The target is a strain normal to the plane of 3.37 % for Al4CoCu2Pt (Cmmm), with a tolerance of 0.30 %. The setting varied is biaxial strain in the (100) plane. Each run is a PBEsol calculation in VASP. Only -2, -1, +1 and +2 % can be used as settings.

The search starts at +2 %. The result there is -2.62 %. A value that is too low calls for a change of setting. It is known that a crystal that is stretched in a plane usually gets thinner across it. This points to -1 %. With -1 %, the value is 1.64 %. The next setting comes from a straight line through the last two runs, which gives about -2.2 %. The nearest available choice is -2 %. The run there gives 3.51 %. This is within the tolerance of the target. The search ends.

Each run from the text above appears in the following table. Rows follow the order of the runs.

```
strain (%)  normal strain (%)
2                       -2.62
-1                       1.64
-2                       3.51
```